Which strain along [11-20] under uniaxial stress gives CsLaNF (R3m) the uniaxial stress we want?

I want the uniaxial stress of CsLaNF (R3m) to come to -1.2 GPa, within 0.3 GPa, and I search for the strain along [11-20] under uniaxial stress that achieves this with PBE+D3(BJ) calculations in CP2K. Keep in mind that the calculations cover just -3, -1.5, +1.5 and +3 %. Values in between were not computed.

At +1.5 %, the first result is 1.2 GPa. The current result is too high. I use the fact that more stretching needs more tensile stress to choose the side, and run -3 %. The result is -2.8 GPa. According to a linear estimate from the last two runs, about -1.2 % should hit the target. The nearest available choice is -1.5 %. It yields -1.3 GPa. This is within the tolerance of the target, so I stop here after three runs.